The aim is to find, among 10 crystals that contain molybdenum, one with a longitudinal speed of sound of 4.47 km/s within 0.07 km/s. Candidates are calculated one by one using PBE in VASP 6.6.1.

Each candidate's mean nearest-neighbour distance has already been calculated. The values are summarised in the table below.

\begin{tabular}{lr}
\hline
candidate & mean nearest-neighbour distance (Å) \\
\hline
IrMoSi (half-Heusler) & 2.536 \\
WMo2 (Fmmm) & 2.742 \\
HfWMo2N4 (P2/m) & 2.193 \\
TiMo (Cmmm) & 2.674 \\
Ti2PtMo (Heusler) & 2.721 \\
WMoSi2Ge2 (P4mm) & 2.642 \\
Ta3Mo (Fm-3m) & 2.835 \\
TiMoN2 (Imm2) & 2.159 \\
Li6MoO6 (R-3) & 1.924 \\
AgMo3 (Cu3Au type) & 2.825 \\
\hline
\end{tabular}

In earlier results for crystals that contain molybdenum, crystals whose mean nearest-neighbour distance is larger mostly have a longitudinal speed of sound that is lower. This trend steers the search.

We begin with AgMo3, which gives 5.69 km/s. Since the value is too high, Ta3Mo is tried next because of its larger mean nearest-neighbour distance of 2.835 Å. Its result is 4.43 km/s. This crystal meets the target of 4.47 km/s, which concludes the search after two runs.